This entry searches for the biaxial strain in the (001) plane at which the volume per atom of Bi2S3 (Pnma) is 25.40 Å³, allowing 0.08 Å³. r2SCAN+D3(BJ) calculations in VASP supply the values. The calculations can be set up at -2.4, -1.2, 0, +1.2 and +2.4 %, and at no other settings.

At +2.4 % the result is 25.83 Å³.

The value so far is too high. Since stretching a crystal usually gives it more volume, the next run moves to +1.2 %, which gives 25.42 Å³. The result is within the tolerance, so no further runs are needed. The search took two runs in total.